## Finding the biaxial strain in the (001) plane that gives CaZrC4 (P-1) the wanted volume per atom

We want the biaxial strain in the (001) plane at which CaZrC4 (P-1) has a volume per atom of 13.28 Å³, within 0.02 Å³. The calculations for this are done with PBE in CP2K 2026.2. For this question, the runs are limited to 0, +1.2, +2.4 and +3.6 %. Other settings cannot be computed here.

The first run, at +3.6 %, gives 13.69 Å³.

The current result is too high. We can use what we know, namely that stretching a crystal usually gives it more volume, to pick +1.2 % as the next setting. It gives 13.40 Å³.

A straight line through the last two runs reaches the target at about +0.2 %. The nearest setting available is 0 %, and it gives 13.27 Å³.

This falls within the tolerance, so the search is finished.